A search over share of N replaced by C for a chosen lattice parameter b of TaWN2 (Pmc2_1)

For TaWN2 (Pmc2_1), the question was at which share of N replaced by C its lattice parameter b would equal 5.8285 Å, to within 0.0020 Å. Runs with PBE in VASP were made to answer it. The calculations were restricted to the settings 0, 6.25, 12.5 and 25 %, and no other values were accessible.

At 6.25 %, the first run gave 5.8418 Å.

The value was too high. Since one run alone did not show which way to go, a second run followed at 12.5 %, giving 5.8526 Å.

The result had moved away from the target, and the next run, at 0 % on the other side, gave 5.8273 Å.

The result lay within the tolerance of the target, so the search for 5.8285 Å was complete after three runs.

The runs were recorded as follows, listed in the order of execution.

```
share replaced (%)   b (Å)
6.25                5.8418
12.5                5.8526
0                   5.8273
```